The pressure at which LiBr (rock salt) has a transverse speed of sound of 3.013 km/s (tolerance 0.040 km/s) is determined from a series of PBE calculations with Quantum ESPRESSO. Calculations are available only at 0, 5, 10 and 15 GPa.

The first run, at 0 GPa, gives 2.165 km/s.

The value from the first run, taken at the outermost setting, was too low. This left one side of the range open, and 5 GPa was tried next, with the result 2.583 km/s.

By a linear estimate from the two latest runs, the target lies at about 10.1 GPa. The run is made at 10 GPa, the nearest possible setting, and gives 2.841 km/s.

A straight line through the last two results puts the target near 13.3 GPa. At 15 GPa, the nearest setting available, the value is 3.038 km/s.

This meets the target within the tolerance. No further runs were made.